Locating the pressure that yields the required volume per atom in LiVSe2 (R-3m)

Runs with PET-OMat-S in UPET are used to determine the pressure at which LiVSe2 (R-3m) has a volume per atom of 17.300 Å³, within 0.090 Å³. The settings open to calculation are limited to 0, 2, 4 and 6 GPa.

The search begins at 6 GPa, which gives 16.846 Å³. At this stage the result is too low. It is known that pressure lowers the volume per atom, so the search moved to 2 GPa, which gave 17.933 Å³. The last two runs, joined by a straight line, reach the target at approximately 4.3 GPa. The next run is therefore at 4 GPa, which gives 17.348 Å³. That is close enough to the target of 17.300 Å³, and the search stops after three runs.

Each calculation mentioned above appears in the following table, ordered as it was run.

\begin{tabular}{lr}
\hline
pressure (GPa) & volume per atom (Å³) \\
\hline
6 & 16.846 \\
2 & 17.933 \\
4 & 17.348 \\
\hline
\end{tabular}